Calculations with PBE+D3(BJ) in VASP are used to find the number of layers at which GaS (P6_3/mmc) has a band gap of 2.1 eV. A deviation of up to 0.1 eV is accepted. Only 1, 2, 3 and 4 layers are possible as settings for the runs.

The first setting is 3 layers, and it gives 1.9 eV.

Too low so far. To learn the direction, a second run is made at 1 layer, giving 2.6 eV.

The target is enclosed by the runs at 1 layer and 3 layers. The next run, at 2 layers, lies between them and gives 2.1 eV.

This result is close enough to the target, so no further run is needed.